So, for MgZnO2 (I-42d): which biaxial strain in the (001) plane brings its volume per atom to 11.913 Å³, to within 0.007 Å³? We'll work it out with PBEsol, using VASP. We can only run it at -0.75, 0, +0.75 and +1.5 %, so those are the settings to pick from.

First try: +0.75 %, which gives 11.896 Å³.

So far the result is too low. The physics helps here: stretching a crystal usually gives it more volume. Following that, we pick +1.5 %, which comes out at 11.933 Å³.

At this point there's nothing left to try: +0.75 % and +1.5 % are neighbours, 11.913 Å³ lies between their results, and both are outside the tolerance. The nearer one is +0.75 %, giving 11.896 Å³. A linear estimate places the target at about +1.09 %.